Screening crystals that contain strontium for a target Debye temperature

This search examines 12 crystals that contain strontium for a Debye temperature of 113 K, with a tolerance of 10 K. Each candidate is calculated individually with MACE-MPA-0, using MACE.

The table below lists the mean nearest-neighbour distance of the candidates, taken from earlier calculations.

| candidate | structure | mean nearest-neighbour distance (Å) |
|---|---|---|
| Sr2ZnTeO6 | Fm-3m | 2.14 |
| Sr2ScMnO5F | Pmmm | 2.12 |
| Sr3Ti2NbO9 | P4/mmm | 2.14 |
| BaSrTiSnO6 | F-43m | 2.17 |
| SrCd2P2 | P-3m1 | 2.76 |
| SrPdO2 | P4/mmm | 2.21 |
| SrCa3Zn2N4 | Amm2 | 2.09 |
| Sr3SiO | Pm-3m | 2.73 |
| SrCaO2 | Pnma | 2.38 |
| Sr3Rh2O7 | I4/mmm | 2.15 |
| BaSr3Hg2Bi4 | Cm | 3.18 |
| SrCu7O12 | Im-3 | 1.94 |

Since earlier results for crystals that contain strontium show a lower Debye temperature mostly where the mean nearest-neighbour distance is larger, the candidates are chosen with this in view.

1. Starting with Sr3Ti2NbO9, one obtains a Debye temperature of 612 K.
2. As the result exceeds the target, the next candidate should have a larger mean nearest-neighbour distance. BaSr3Hg2Bi4, at 3.18 Å, is chosen and yields 114 K.

Accordingly, this is the crystal sought, and the search is concluded.